# Determination of the biaxial strain in the (0001) plane that sets the Fermi velocity of TiTaN2 (P3m1)

This search looks for the biaxial strain in the (0001) plane that gives TiTaN2 (P3m1) a Fermi velocity of 2.788 ×10⁵ m/s, allowing 0.010 ×10⁵ m/s. All runs are done in CP2K with PBE. Before these calculations, all structures had been relaxed with r2SCAN. For this search, runs are limited to 0, +0.8, +1.6 and +2.4 %.

The first run, at 0 %, gives 2.730 ×10⁵ m/s. The first run used the outermost setting and gave a value that is too low. Only settings on one side remain, so the next run uses +0.8 %. It gives 2.791 ×10⁵ m/s. This is within the tolerance of the target, and the search stops after two runs. Interpolation between the runs places an exact value of 2.788 ×10⁵ m/s at about +0.761 %.